Finding the pressure that gives CaO (rock salt) its desired volume per atom

Calculations with rigid-ion Morse, performed in LAMMPS 22 Jul 2025, are used to locate the pressure at which CaO (rock salt) has a volume per atom of 12.30 Å³, within 0.07 Å³. Within this study, a crystal can be computed at 0, 4, 8, 12 and 16 GPa only.

Starting at 0 GPa gives a value of 13.61 Å³. It is well established that pressure lowers the volume per atom. As the current result was too high, the setting 8 GPa was the sensible next choice, and it returned 12.85 Å³.

A straight line through the last two runs reaches the target at about 13.8 GPa. The nearest available setting is 12 GPa, which gives 12.56 Å³. The two latest results, joined by a straight line, suggest about 15.6 GPa. At 16 GPa, the closest available value, the calculation gives 12.30 Å³. This meets the target within the tolerance, and four runs were needed in all.